# Which of the films with (10-10) faces reaches the wanted surface energy

This section describes a search among 15 films with (10-10) faces for a surface energy of 0.30 J/m², within a tolerance of 0.06 J/m². Each candidate was calculated in turn with PET-OMat-S+D3(BJ) as implemented in UPET. Below, the candidates are listed together with their mean nearest-neighbour distance from earlier calculations.

```json
[
  {"candidate": "AlInSe3(10-10)", "crystal structure": "R32", "film": "3.9 Å", "mean nearest-neighbour distance (Å)": 2.502},
  {"candidate": "CdTe(10-10)", "crystal structure": "wurtzite", "film": "8.1 Å", "mean nearest-neighbour distance (Å)": 2.776},
  {"candidate": "Zn2SeS(10-10)", "crystal structure": "P6_3mc", "film": "6.8 Å", "mean nearest-neighbour distance (Å)": 2.303},
  {"candidate": "InN(10-10)", "crystal structure": "wurtzite", "film": "6.2 Å", "mean nearest-neighbour distance (Å)": 2.087},
  {"candidate": "AlAs(10-10)", "crystal structure": "wurtzite", "film": "10.4 Å", "mean nearest-neighbour distance (Å)": 2.424},
  {"candidate": "ScAlN2(10-10)", "crystal structure": "R-3m", "film": "3.5 Å", "mean nearest-neighbour distance (Å)": 1.952},
  {"candidate": "CdHgS2(10-10)", "crystal structure": "P6_3mc", "film": "10.8 Å", "mean nearest-neighbour distance (Å)": 2.484},
  {"candidate": "NaLaTe2(10-10)", "crystal structure": "R-3m", "film": "4.0 Å", "mean nearest-neighbour distance (Å)": 3.015},
  {"candidate": "LiMgP(10-10)", "crystal structure": "P-62m", "film": "17.0 Å", "mean nearest-neighbour distance (Å)": 2.496},
  {"candidate": "BaNaBi(10-10)", "crystal structure": "P-62m", "film": "7.4 Å", "mean nearest-neighbour distance (Å)": 3.307},
  {"candidate": "HfSiC2(10-10)", "crystal structure": "P6_3mc", "film": "5.8 Å", "mean nearest-neighbour distance (Å)": 1.937},
  {"candidate": "CdSe(10-10)", "crystal structure": "wurtzite", "film": "11.2 Å", "mean nearest-neighbour distance (Å)": 2.613},
  {"candidate": "BaLiBi(10-10)", "crystal structure": "P-62m", "film": "21.8 Å", "mean nearest-neighbour distance (Å)": 3.243},
  {"candidate": "NbGaC2(10-10)", "crystal structure": "P6_3mc", "film": "14.9 Å", "mean nearest-neighbour distance (Å)": 1.992},
  {"candidate": "AlGa2In3N6(10-10)", "crystal structure": "P31m", "film": "15.2 Å", "mean nearest-neighbour distance (Å)": 1.964}
]
```

Among films with (10-10) faces, a larger mean nearest-neighbour distance mostly goes with a lower surface energy, according to earlier results. This guides which candidate to try next. We started with AlGa2In3N6(10-10), which gives 1.47 J/m². Too high a value calls for a larger mean nearest-neighbour distance. The next candidate is CdTe(10-10), at 2.776 Å, and it gives 0.32 J/m². That matches the target of 0.30 J/m², so this is the crystal sought, found after two runs.